# Matching a wanted ionisation energy within films with (001) faces

The aim is to find which of 14 films with (001) faces has an ionisation energy of 5.88 eV to within 0.10 eV. Candidates are taken one at a time and calculated with LDA in VASP. Before these calculations, the structures were relaxed with a different method, PBE.

Earlier calculations provide the band gap of every candidate, as summarized in the following table.

```
candidate     crystal structure                     film  band gap (eV)
Ge5Sn(001)                 C2/m         10.7 Å, H-capped          0.408
Zr3HfO8(001)               Immm                   10.4 Å          2.539
SiO2(001)              P4_12_12                    5.3 Å          3.261
Ga2O3(001)                 C2/m                   11.4 Å          0.906
Sn(001)                 diamond         10.0 Å, H-capped          0.393
BiSeCl(001)                Pnma                   15.6 Å          1.506
CaBr2(001)                    –  11 Å, Ca at the surface          3.995
LaNbO4(001)              I4_1/a                   11.7 Å          3.789
AgCl(001)             rock salt                    8.4 Å          0.924
ScTaO4(001)                P2/c                    5.1 Å          2.812
TiO2(001)                  C2/m                    6.3 Å          2.375
MgGeO3(001)                C2/m                   17.8 Å          2.350
ZrSiO4(001)              I4_1/a                    8.0 Å          3.995
Ge(001)                 diamond         13.0 Å, H-capped          0.461
```

To choose among the candidates, we relied on a trend seen in earlier results for films with (001) faces: a larger band gap mostly comes with a higher ionisation energy. For MgGeO3(001), the first candidate, the calculated ionisation energy is 7.34 eV. Too high, so we move to a smaller band gap. The candidate Ge(001) has 0.461 eV and gives 4.79 eV. A straight-line estimate through the latest two results gives a band gap of about 1.268 eV. Of the candidates not yet calculated, BiSeCl(001) lies nearest, at 1.506 eV, and yields 6.26 eV. A linear estimate from the last two results gives a band gap of about 1.236 eV. The closest remaining candidate is AgCl(001), at 0.924 eV. It gives 5.91 eV. That matches the target of 5.88 eV, and the search stops after four runs.